**Finding a crystal with the wanted ionisation energy among sheets that contain germanium**

Which of 11 sheets that contain germanium has an ionisation energy of 7.69 eV, within 0.20 eV? We calculate the ionisation energy one candidate at a time with HSEsol in VASP. All structures come from a prior relaxation with PBEsol. The following table gives the band gap of the candidates, taken from earlier calculations.

| candidate | band gap (eV) |
|---|---|
| GeSn3TeSe4S3 | 0.920 |
| GeC | 2.846 |
| GeSnPI | 1.438 |
| CdGeBr2Cl4 | 3.460 |
| GeSnPBr | 1.227 |
| GeTe | 0.858 |
| GeSnSe2S2 | 1.048 |
| CdGeCl6 | 4.047 |
| Ge4TeSe3 | 1.112 |
| Ge4SeS3 | 1.662 |
| CdGeBr6 | 2.645 |

Among sheets that contain germanium, a larger band gap mostly goes with a higher ionisation energy, according to earlier results. This guides which candidate we try. First comes GeSnSe2S2, with a result of 6.57 eV. The value falls short, and Ge4SeS3 (band gap 1.662 eV, which is larger) comes next, giving 4.72 eV. For Ge4SeS3, the value goes the wrong way, which shows that the band gap is not all that counts. We need a higher result, so we take CdGeCl6, with a larger band gap of 4.047 eV. The calculation gives 8.70 eV. A straight line through the last two results puts the target at a band gap of about 3.442 eV. Of the crystals left, CdGeBr2Cl4 comes nearest, with 3.460 eV. It gives 8.29 eV. Fitting a straight line to the last two results gives about 2.601 eV for the band gap. The closest candidate left is CdGeBr6 (2.645 eV), which yields 7.82 eV. So this crystal is the one we look for, found after five runs.